Searching over the biaxial strain in the (001) plane for a wanted minimum direct gap of HfSiO4 (I4_1/amd)

At which biaxial strain in the (001) plane does the minimum direct gap of HfSiO4 (I4_1/amd) reach 5.594 eV, within 0.030 eV? We answer this with calculations using LDA in VASP. Settings in between cannot be run. The allowed settings are 0, +1, +2 and +3 %.

We begin with 0 %. This gives 5.810 eV.

The first run was made at an extreme setting. Its result was too high. That leaves only the settings on one side. The next choice is +1 %, which gives 5.683 eV.

By a straight line through the last two points, the target lies at about +1.7 %. We run at +2 %, the nearest setting. This gives 5.545 eV.

No setting meets the tolerance. The neighbouring settings +1 % and +2 % bracket the target of 5.594 eV. The closest result comes from +2 % and is 5.545 eV. A straight line between the two results gives about +1.6 % for the target.